Question: at which share of Sc replaced by Al does the band gap of YSc2N3 (Pmmm) reach 0.4 eV, within 0.1 eV? We answer this with LDA calculations in CP2K. The geometries come from an earlier relaxation with PBE. Runs can be done at 0, 50, 75 and 100 % and nowhere else. Any answer has to come from one of these settings.

At 100 %, the first calculation gives 1.2 eV. Run one sat at the edge of the available settings. The value it gave was too high. So the search can only move one way from here. Next up is 50 %, which gives 0.4 eV. That is within the tolerance of the target. The search ends here.